So we have 10 crystals that contain sulfur to pick from. Target transverse speed of sound: 1.8 km/s, tolerance 0.1 km/s. Calculations are SevenNet-l3i5 in SevenNet, one crystal at a time.

For each candidate we already know the mean atomic mass. Here it is:

```
candidate,structure,mean atomic mass (u)
Mg2GeSnS6,R3,43.2
Zn3HgTe3S,Pmm2,101.4
Pt4SeS3,Pm-3m,119.4
Ge3SnTe2S2,Pm,82.0
La4SeS3O4,Cm,66.2
TaPb2BiS6,C2/m,99.7
TaPb2AsS6,C2/m,86.3
MgGa2Se2S2,C2,55.1
MgHg3Se2S2,R3m,106.0
Zn2Cd2Te2SeS,Amm2,90.2
```

Earlier results for crystals that contain sulfur show a pattern. Those with a higher mean atomic mass mostly have a lower transverse speed of sound. We use that to pick the next candidate. For MgHg3Se2S2, the transverse speed of sound is 1.5 km/s. That's our starting point. That's below the target. We go for a lower mean atomic mass: Zn2Cd2Te2SeS, with 90.2 u. Result: 1.8 km/s. That matches 1.8 km/s. This is the one. It took two runs.